We look for the biaxial strain in the (001) plane at which the mean nearest-neighbour distance of HfMoS4 (Pm) equals 2.438 Å, allowing a tolerance of 0.001 Å. The answer comes from calculations with PBE+D3(BJ) in VASP. The runs were limited to -2, -1, 0, +1 and +2 %, and any answer has to be chosen from among these settings.

The first run, at 0 %, gives 2.442 Å. The value so far is too high. Since stretching a crystal usually moves its atoms apart, the next setting to try is −2 %, which gives 2.430 Å.

A straight line through the last two runs reaches the target at about −0.7 %. The nearest available setting is −1 %, which gives 2.436 Å. The search ends without a match. Settings −1 % and 0 % sit next to each other and their results enclose 2.438 Å, yet both fall outside the tolerance. The best available choice is −1 %, giving 2.436 Å, and a straight line between the two results would reach the target near −0.7 %.